Task: find the biaxial strain in the (0001) plane at which AlN (wurtzite) has an effective hole mass of 0.649 mₑ (tolerance 0.004 mₑ). Calculations are run with PBE in VASP. Only the settings -2, -1, 0, +1 and +2 % are available for calculation.

At 0 %, 0.657 mₑ is obtained. The value is above the target. A second run at -2 % is made to find the direction and gives 0.862 mₑ. Moving the other way, to +1 %, a value of 0.647 mₑ is obtained. This falls within the tolerance, so no further settings were tried. Interpolation between the runs puts the exact value of 0.649 mₑ at about +0.80 %.